For InAg6Sn (P4/mmm), the biaxial strain in the (001) plane is sought at which the density comes to 9.437 g/cm³ (within 0.007 g/cm³). Calculations with PET-OMat-S in UPET 0.3.1 were used for this. Only a fixed set of settings can be used for the runs, namely -1.5, 0, +1.5 and +3 %.

The first run, at 0 %, gives 9.509 g/cm³.

The value so far is too high. Since stretching a crystal usually lowers its density, the next run uses +1.5 %, which gives 9.486 g/cm³.

The change was in the right direction but too small, so the next run was made further on, at +3 %. This gives 9.439 g/cm³.

This falls within the tolerance, so the search is complete after three runs.

Each of the runs discussed above is collected in the table that follows, ordered as they were run.

| strain (%) | density (g/cm³) |
|---|---|
| 0 | 9.509 |
| 1.5 | 9.486 |
| 3 | 9.439 |